# Searching over the thickness of a film with (10-11) faces for a target mean nearest-neighbour distance in Mo2N (R-3m)

At what thickness of a film with (10-11) faces does the mean nearest-neighbour distance of Mo2N (R-3m) reach 2.0521 Å, to within 0.0030 Å? We answer this with calculations using MACE-MPA-0 in MACE 0.3.16. Calculations can only be run at the following settings: 4.9, 7.4, 9.8 and 12.3 Å.

Starting at 7.4 Å, we obtain 2.0999 Å. The result is above the target. To find which way to go, we make a second run at 4.9 Å, which gives 2.0534 Å. This result is close enough to the target, so no further runs are needed.